The strain along [110] under uniaxial stress at which the mean nearest-neighbour distance of GaAs (zinc blende) reaches 2.4428 Å, within 0.0010 Å, is determined from PET-OMAD-S calculations performed with UPET. Only the settings -2.4, -1.2, 0, +1.2 and +2.4 % were accessible to the calculations.

An initial run at +1.2 % yields 2.4533 Å. The current value was too high. Given that stretching a crystal usually moves its atoms apart, a run at -1.2 % was carried out, and 2.4432 Å was found. The result falls within the tolerance, and the search was terminated at this point.